**Adjusting the biaxial strain in the (0001) plane to bring Si7GeC8 (R3m) to a target mean nearest-neighbour distance**

At what biaxial strain in the (0001) plane does the mean nearest-neighbour distance of Si7GeC8 (R3m) reach 1.903 Å, within 0.001 Å? To be settled by PBE calculations in the unnamed code. Calculations are limited to the settings -0.8, 0, +0.8 and +1.6 %.

Starting at 0 % gives 1.901 Å. +0.8 % next, because the value is too low and stretching a crystal usually moves its atoms apart. Result: 1.903 Å. Inside the tolerance, so search finished. Total: two runs.